### Setting the birefringence of KTaO3 (cubic perovskite) by strain along [111] under uniaxial stress

The target is a birefringence of -0.05 for KTaO3 (cubic perovskite), within 0.01. I varied the strain along [111] under uniaxial stress and calculated each setting with PBE in the unnamed code. The runs are limited to -4.5, -3, -1.5 and 0 %.

The first run, at 0 %, gives 0.00. Since the first run already used a setting at the end of the range, there was nowhere to go but back. Its value had been too high. I moved to -1.5 %. That run gives -0.02. That step went the right way but not far enough. So I went further, to -3 %. It gives -0.03. The last step helped, but not enough. -4.5 %, further along, gives -0.05. That is within the tolerance, so the search stops here.